Matching a wanted band gap within a set of crystals that contain tin

Target: a band gap of 2.24 eV, with a tolerance of 0.08 eV. Candidates: 11 crystals that contain tin. Each is calculated in turn with PBEsol in VASP 6.6.1. We start from the volume per atom of each candidate, known from earlier calculations:

| candidate | volume per atom (Å³) |
|---|---|
| SnO2 (C2/m) | 14.156 |
| Si2Ge2SnC (I-4m2) | 18.840 |
| Mg3CdSiSnO8 (R3m) | 11.094 |
| SnC5N8 (I-4) | 8.732 |
| GeSn3Te4 (Pm-3m) | 29.819 |
| Fe3Sn (Cu3Au type) | 13.100 |
| Li4Sn2SO5 (Cm) | 13.283 |
| Si2SnC3 (P6_3mc) | 12.122 |
| Si5Sn6C (P3m1) | 24.925 |
| AlSnTe2 (P4/mmm) | 27.912 |
| Si2Ge3SnN8 (Imm2) | 9.914 |

Among crystals that contain tin, a larger volume per atom has mostly gone with a smaller band gap in earlier results, and this guides which candidate we try.

First up is Si2SnC3, which gives 0.95 eV.

Because the result is too low, Si2Ge3SnN8 is calculated next. Its volume per atom of 9.914 Å³ is smaller, and it yields 2.20 eV.

The value is within the tolerance, so the search ends with this crystal after two runs.